For Pb3Te2S (I4/mmm), the biaxial strain in the (001) plane is varied until the band gap is 0.52 eV within 0.02 eV. All runs use HSE03 in VASP 6.6.1. The crystal structures had been relaxed with r2SCAN before these calculations. Runs are possible only at the following settings: -1.6, -0.8, 0, +0.8 and +1.6 %.

The first run, at 0 %, gives 0.61 eV. The result lies above the target, and a single run gives no direction. The run at −0.8 % gives 0.53 eV. That meets the target: −0.8 %, with 0.53 eV.